In this part we want to find which of 13 crystals of space group P3m1 has a Debye temperature of 322 K, within 10 K. The Debye temperature is calculated for one candidate at a time with PBE in VASP. From earlier calculations we already know the mean nearest-neighbour distance for every candidate. These values are shown here:

\begin{tabular}{lr}
\hline
candidate & mean nearest-neighbour distance (Å) \\
\hline
InAlSb2 & 2.7436 \\
BeCdSeS & 2.3092 \\
YScGaN3 & 2.2647 \\
Al3NiCu & 2.4465 \\
Mg2PBr & 2.5846 \\
Ge2SnTeSe2 & 2.8031 \\
ScAlP2 & 2.4301 \\
MgCd3SeS3 & 2.5462 \\
K2Sn2SbAs & 3.0596 \\
Al2InAsP2 & 2.4501 \\
MgCd2Te2Se & 2.7325 \\
Hg4Te3Se & 2.8192 \\
ZrHfCN & 2.3032 \\
\hline
\end{tabular}

Among crystals of space group P3m1, earlier results show that a lower Debye temperature is mostly found where the mean nearest-neighbour distance is larger. This guided our choice.

1. First we calculated YScGaN3: 493 K.
2. This is higher than we want, so we went to Mg2PBr, whose mean nearest-neighbour distance of 2.5846 Å is larger. We get 300 K.
3. From a straight line through the last two results, the target lies at a mean nearest-neighbour distance of about 2.5481 Å. The nearest candidate left is MgCd3SeS3, with 2.5462 Å, giving 224 K.
4. The result for MgCd3SeS3 is further from the target than before, which the rule of thumb did not predict. The mean nearest-neighbour distance is only part of the story, and the search goes on. Because the last result is too low, we move to ScAlP2, whose mean nearest-neighbour distance of 2.4301 Å is smaller. The calculation yields 320 K.

Since this is within the tolerance of the target, we can stop here.